The question was which biaxial strain in the (010) plane brings the volume per atom of CoNiSi2 (P2_1) to 10.932 Å³, give or take 0.020 Å³. I answered it with PBEsol runs in VASP. The calculations can only be done at 0, +1.2, +2.4 and +3.6 %, so those are the values to pick from.

The first run, at +2.4 %, gave 11.087 Å³. So far the value is too high. Since stretching a crystal usually gives it more volume, the next setting should be +1.2 %. It gives 10.932 Å³. This lies within the tolerance of the target. The search took two runs.